The aim is to identify, among 11 crystals that contain gallium, one with a band gap of 2.86 eV within 0.10 eV. The candidates are calculated one after the other with PBE in Quantum ESPRESSO 7.5. From earlier calculations, the volume per atom is known for each of the candidates. The table below gives these values.

| candidate | volume per atom (Å³) |
|---|---|
| GaInSbN (R3m) | 22.514 |
| Nb3Ga3N8 (Pm) | 14.339 |
| MnGa2O4 (spinel) | 11.107 |
| SrGaGeH (P3m1) | 19.614 |
| CaGa (Cmcm) | 25.803 |
| Ga3PO7 (R3m) | 11.506 |
| Y2GaH9 (P-3m1) | 15.844 |
| RbGaCuN2 (P-4m2) | 17.930 |
| Ga8AsN7 (F-43m) | 13.076 |
| Sc2GaInO6 (P-3m1) | 12.534 |
| GaInTl2Se4 (I-42m) | 28.700 |

The selection makes use of the observation, from earlier results for crystals that contain gallium, that a larger volume per atom is mostly accompanied by a smaller band gap. For the first candidate, SrGaGeH, the calculation gives 0.39 eV. Since the value falls short of the target, a candidate with a smaller volume per atom is chosen, namely Ga3PO7 (11.506 Å³). The calculation yields 3.12 eV. A linear estimate from the last two results puts the target at a volume per atom of about 12.278 Å³. The closest remaining candidate is Sc2GaInO6 (12.534 Å³), for which 2.07 eV is obtained. The search closes without a crystal being identified. From the values computed so far and from the guiding rule, a volume per atom between 11.506 Å³ and 12.534 Å³ is indicated for the sought crystal. No candidate that remains untried lies within this range. The nearest value, 3.12 eV, was found for Ga3PO7.